For MoTeSe (P-3m1) I look for the biaxial strain in the (0001) plane that brings the maximum zone-centre phonon frequency without LO shift to 322.71 cm⁻¹, give or take 0.40 cm⁻¹, using PBE+D3(BJ) in VASP. The settings available to me are 0, +1, +2 and +3 %, and no others.

Starting point: +2 %, giving 316.99 cm⁻¹. Too low, and the direction is unknown after one run. Second run at +1 %: 319.85 cm⁻¹. Drawing a straight line through the last two results, I expect the target near 0.0 %. I run the closest setting, 0 %, and get 322.45 cm⁻¹. Close enough to 322.71 cm⁻¹. I stop the search after three runs.